Which value of the share of P replaced by Sb gives GaP (zinc blende) the wanted density

Using PBE in VASP, we searched for the share of P replaced by Sb at which GaP (zinc blende) has a density of 4.834 g/cm³, within 0.060 g/cm³. Only 0, 25, 50, 75 and 100 % are available as settings for the runs.

Starting at 100 %, we obtain 5.298 g/cm³.

An extreme setting was tried first. It gave a value that was too high, which left settings on one side only. The second run, with 50 %, gave 4.820 g/cm³.

The result is close enough to 4.834 g/cm³, so no further runs were needed.

Interpolated between runs, 4.834 g/cm³ is reached at about 51.5 %.